We want to find the pressure at which LiAlO2 (R-3m) has a c-axis lattice thermal conductivity at 300 K of 11.89 W/(m K), give or take 0.10 W/(m K). The runs use PET-MAD-S 1.6 in UPET. Keep in mind that calculations can be run only at 0, 1.5, 3 and 4.5 GPa, so the answer has to be one of these settings.

At 0 GPa, the first calculation gives 11.21 W/(m K). Because the first run already sat at the end of the range and came out too low, every remaining setting lies on one side of it. We therefore continued with 3 GPa and obtained 12.74 W/(m K). From the last two runs, a linear estimate gives about 1.3 GPa. At 1.5 GPa, the nearest available setting, the result is 11.96 W/(m K). This is within the tolerance, so the search ends here.

Below, the same runs are set out in a single table, in the order in which they were carried out.

| pressure (GPa) | c-axis lattice thermal conductivity at 300 K (W/(m K)) |
|---|---|
| 0 | 11.21 |
| 3 | 12.74 |
| 1.5 | 11.96 |